There are 12 crystals of four elements to choose from. The aim is a density of 8.6 g/cm³, within 0.2 g/cm³. Candidates are calculated one after the other with SevenNet-0 in SevenNet 0.13.0. For every candidate, the mean atomic mass is known beforehand. The following table gives it.

| candidate | structure | mean atomic mass (u) |
|---|---|---|
| Sr2InAgO4 | P4/mmm | 58 |
| Ti4WCN4 | Imm2 | 44 |
| Li2VFeS4 | C2/m | 31 |
| HfTi2Pb3O9 | Cmmm | 69 |
| Mg3MnNi8Sn4 | Pm-3m | 67 |
| KScZr2O6 | I-42m | 36 |
| Si2GeSnO8 | P3 | 31 |
| In6SbAs2P3 | P31m | 88 |
| NaGdTi2O6 | I-42m | 37 |
| Sr2TiNbSe6 | P4/mmm | 79 |
| YVCoAu | Amm2 | 99 |
| PtIrWMo | Pmm2 | 167 |

Among crystals of four elements, a higher mean atomic mass mostly goes with a higher density. Earlier results show this. We use it to choose the next candidate.

1. We start with In6SbAs2P3. The calculation gives 5.0 g/cm³.
2. The value lies below the target. So the next candidate should have a higher mean atomic mass. We take YVCoAu, whose mean atomic mass is 99 u. The result is 8.6 g/cm³.

This crystal meets the target within the tolerance. No further candidates are needed.